This search asks which of 11 crystals of space group P-4m2 reaches a minimum direct gap of 0.60 eV, with a tolerance of 0.06 eV. The calculations use PBEsol in VASP and treat the candidates one by one.

For each candidate we also know the mean nearest-neighbour distance from previous calculations. These values are collected in the following table.

<table>
<tr><th>candidate</th><th>mean nearest-neighbour distance (Å)</th></tr>
<tr><td>Li4Zr2SiGeO10</td><td>1.8368</td></tr>
<tr><td>Ga4AsP3</td><td>2.3701</td></tr>
<tr><td>In6AsP5</td><td>2.5558</td></tr>
<tr><td>Ga6AsP5</td><td>2.3645</td></tr>
<tr><td>TaAsO4</td><td>2.0273</td></tr>
<tr><td>Al6AsP5</td><td>2.3792</td></tr>
<tr><td>CaZnO2</td><td>2.0653</td></tr>
<tr><td>Al2Ga2Sb3P</td><td>2.5665</td></tr>
<tr><td>SiC3</td><td>1.6860</td></tr>
<tr><td>Zn2SeS</td><td>2.3605</td></tr>
<tr><td>Ga3AlN4</td><td>1.9271</td></tr>
</table>

To choose among the candidates, we rely on earlier results for crystals of space group P-4m2. In those, a larger mean nearest-neighbour distance has mostly been accompanied by a smaller minimum direct gap.

Our first choice is Li4Zr2SiGeO10. Its minimum direct gap turns out to be 4.61 eV. To bring the value down toward the target, we pick a crystal with a larger mean nearest-neighbour distance, namely Al2Ga2Sb3P with 2.5665 Å. It yields 0.62 eV. This crystal therefore meets the target of 0.60 eV within the tolerance, and the search stops after two runs.